I wanted to find out which of 14 crystals of four elements had an effective hole mass of 0.447 mₑ, within 0.100 mₑ. The candidates were calculated one at a time with PBEsol in GPAW. The table below lists the band gap of each candidate, taken from earlier calculations.

```
candidate	structure	band gap (eV)
ScAl2InN4	Imma	2.0
Na3AsSe2S2	P2_1	0.7
CaHf2PbO6	R3m	3.6
Cs2Mg2I3Br3	P-6m2	3.5
LuScB2S6	R-3	1.6
BaSrP4O12	P2/m	5.2
Al3InSb2As2	Pm	0.6
LuScTa2O8	P2	4.1
Ga4Ge2SeS	I-4	0.5
RbSO2F	P2_1/m	4.1
AlInB2O6	R-3	4.1
MgSiAsP	I2_12_12_1	1.1
ZrHfGe2O6	R3m	3.5
K3NaSe2O6	P-3	4.3
```

Since earlier results for crystals of four elements mostly paired a larger band gap with a larger effective hole mass, this was used to decide which candidate to try.

The search began with AlInB2O6. Its effective hole mass came out as 2.605 mₑ. Since the result was above the target, I moved to a smaller band gap and took MgSiAsP (1.1 eV). This gave 0.280 mₑ. A straight line through the last two results put the target at a band gap of about 1.3 eV. Of the remaining candidates, LuScB2S6 came closest, with 1.6 eV, and it gave 0.564 mₑ. The search was stopped because no untried candidate had a band gap between 1.1 eV and 1.6 eV, which was the range where the results and the search rule placed the wanted crystal. The nearest value found was 0.564 mₑ, for LuScB2S6.